**Strain along the line at right angles to a shortest lattice vector under uniaxial stress required for a target band gap in GeBi2Te4 (single layer)**

At which strain along the line at right angles to a shortest lattice vector under uniaxial stress does the band gap of GeBi2Te4 (single layer) come to 0.963 eV, to within 0.004 eV? Calculations with PBE in VASP are used to find out. Runs are limited to -1.6, 0, +0.8 and +1.6 %.

The first run, at -1.6 %, gives 0.971 eV. Because the first run was made at an end setting and gave a value above the target, the search can continue on one side only. The next run uses 0 % and gives 0.962 eV. This is within the tolerance, and the search ends. By interpolation between the calculated points, exactly 0.963 eV corresponds to roughly -0.178 %.